The aim here is to find the biaxial strain in the (110) plane at which CdGeP2 (I-42d) has an onset of strong absorption of 1.618 eV, within 0.007 eV, using LDA calculations in VASP. These calculations start from structures that had already been relaxed with HSE06. Calculations can be carried out only at 0, +0.8, +1.6 and +2.4 %, so any answer is restricted to these settings.

At +0.8 %, the initial run yields 1.668 eV. This is too high, and one run does not show which way to go, so a second run is made at 0 %. It gives 1.708 eV. A linear estimate from the last two results puts the target at roughly +1.80 %, so the next run is at +1.6 %. It gives 1.618 eV. This lies within the tolerance, so the search ends.